## Which pressure gives MgCdPb2O4 (P4mm) the lattice parameter c we want

For MgCdPb2O4 (P4mm), I look for the pressure at which the lattice parameter c comes to 7.2721 Å, within 0.0500 Å, using rev-vdW-DF2 in VASP. I can run the calculations at 0, 2, 4 and 6 GPa and at no other settings.

Starting at 0 GPa, I get a value of 8.3958 Å. At this point the result is too high, and pressure usually shortens the lattice parameters. That points to 2 GPa, and the run there gives 7.8077 Å. A straight line through the last two results points to about 3.8 GPa. I run 4 GPa, the closest setting available, and it gives 7.5012 Å. Drawing a straight line through the last two results, I expect the target near 5.5 GPa. I run the nearest available setting, 6 GPa, and get 7.2963 Å. That is within the tolerance, and the search stops here.